# Effect of biaxial strain in the (0001) plane on the density of states at the Fermi level of NbMoS4 (P-6m2)

This section determines, by GFN1-xTB calculations in tblite 0.8.0, the biaxial strain in the (0001) plane for which the density of states at the Fermi level of NbMoS4 (P-6m2) is 1.09 states/eV per atom, within 0.01 states/eV per atom. The admissible settings for a run are limited to 0, +1, +2 and +3 %.

The initial run is made at 0 % and gives 0.89 states/eV per atom.

The value from the first run was too low, and that run already used an extreme setting. So the search can only go one way. +2 % comes next and gives 1.03 states/eV per atom.

The straight line through the two most recent points crosses the target at about +2.9 %. A run at +3 %, the nearest available setting, gives 1.10 states/eV per atom.

This satisfies the tolerance. In total the search comprised three runs.